The task is to find which of 9 crystals that contain calcium has a transverse speed of sound of 2.1 km/s, within 0.1 km/s. We calculate the transverse speed of sound one candidate at a time with PET-OMat-S in UPET.

Earlier calculations supply the mean nearest-neighbour distance for every candidate. The table collects these values.

| candidate | structure | mean nearest-neighbour distance (Å) |
|---|---|---|
| CaScTlN2 | R3m | 2.2848 |
| Ca6BiSbN2 | Fm-3m | 2.6508 |
| CaMnFeP2 | I-4m2 | 2.3845 |
| Ca2HfPtO6 | C2/m | 2.1172 |
| CaHfPN | R3m | 2.4496 |
| Ca3LaIn4 | I-4m2 | 3.3018 |
| Ca6SnBiN2 | Fm-3m | 2.6572 |
| CaAuSb | P6_3mc | 2.9030 |
| Ca2AuGe | Amm2 | 3.0073 |

Earlier results for crystals that contain calcium show that a larger mean nearest-neighbour distance mostly goes with a lower transverse speed of sound. This guides the choice of the next candidate.

The search begins with CaScTlN2. Its transverse speed of sound comes out at 2.9 km/s.

The result exceeds the target. We move to a larger mean nearest-neighbour distance and take Ca6BiSbN2 (2.6508 Å), which yields 3.4 km/s.

The result for Ca6BiSbN2 moves away from the target, against the rule of thumb, so mean nearest-neighbour distance is not the only factor. The search continues. To bring the value down, we pick a crystal with a larger mean nearest-neighbour distance, Ca3LaIn4 at 3.3018 Å. It gives 2.1 km/s.

This crystal meets the target of 2.1 km/s, so the search ends after three runs.